Using SevenNet-0 in SevenNet 0.13.0, the maximum zone-centre phonon frequency without LO shift is calculated for one candidate after another, in order to find which of 11 crystals that contain indium reaches 1123.5 cm⁻¹ within 40.0 cm⁻¹. For each candidate, the mean nearest-neighbour distance has already been calculated. The values are as follows.

| candidate | mean nearest-neighbour distance (Å) |
|---|---|
| In3BN4 (P3m1) | 1.9477 |
| InAg2Ge (P4/mmm) | 3.0363 |
| In2SbAs (P3m1) | 2.7309 |
| InBi2 (P6/mmm) | 3.2985 |
| GaIn6Sb7 (R3m) | 2.8337 |
| In2SeS (Pmn2_1) | 2.6056 |
| Al4InBN6 (P3m1) | 1.8440 |
| Na5In3O4 (I4/mmm) | 2.2963 |
| InAg3O2 (R-3m) | 2.1261 |
| La2Ga5In5Ni (I-4m2) | 2.7755 |
| Li6AlIn5 (P3m1) | 2.9044 |

The choice is guided by earlier results for crystals that contain indium: where the mean nearest-neighbour distance is larger, the maximum zone-centre phonon frequency without LO shift mostly takes a smaller value.

The first crystal calculated is GaIn6Sb7, with a result of 161.9 cm⁻¹.

The value is too low. Taking Al4InBN6 next, whose mean nearest-neighbour distance is 1.8440 Å and thus smaller, gives 1115.2 cm⁻¹.

This crystal is therefore the one sought, and the search ends.